## Minimum direct gap among crystals that contain gallium

Out of 11 crystals that contain gallium, which one has a minimum direct gap of 2.0 eV (within 0.1 eV)? To find out, we calculated the minimum direct gap for the candidates one after the other, using PBEsol in Quantum ESPRESSO.

From earlier calculations we already know the formation energy for every candidate. These values are shown here:

```
candidate,formation energy (eV/atom)
Y3AlGa2N6 (Cm),-1.1194
Al2Ga3BN6 (Cm),-0.8765
Al2Ga3InN6 (R3),-0.7891
Al4GaN5 (R3m),-1.2984
YGaInN3 (Cm),-0.7074
GaIn2N3 (Cm),-0.1816
YGaInN3 (C2/m),-0.5535
Ga6AsP5 (C222),-0.3881
Al2GaInP4 (P3m1),-0.4122
GaCu2BS4 (I-4),-0.5155
AlGaO3 (Pmn2_1),-2.3628
```

For crystals that contain gallium, a higher formation energy usually goes along with a smaller minimum direct gap, based on earlier results. This helped us choose the next candidate.

The first candidate is YGaInN3 (C2/m), and its minimum direct gap comes out as 0.9 eV.

This is too low, so next we tried a crystal with a lower formation energy: Y3AlGa2N6, whose formation energy is -1.1194 eV/atom. It gives 1.9 eV.

Since this is within the tolerance of the target, we can stop here.